# Search over biaxial strain in the (110) plane for a chosen band gap of BaSrTi2O6 (Fm-3m)

Using WC in SIESTA 5.4.2, I searched for the biaxial strain in the (110) plane at which BaSrTi2O6 (Fm-3m) has a band gap of 1.588 eV, to within 0.006 eV. The geometries come from an earlier relaxation with PBE. The available runs cover 0, +0.5, +1 and +1.5 % and nothing in between.

At 0 % the result is 1.697 eV.

My first run used a setting at one end of the available range, and the value came out too high. That left only the settings on one side. I ran +0.5 % next, and it gave 1.662 eV.

The linear estimate from the last two points is +1.56 %. I take +1.5 % as the nearest available setting. It gives 1.586 eV.

This lies close enough to the target of 1.588 eV, and I stopped after three runs.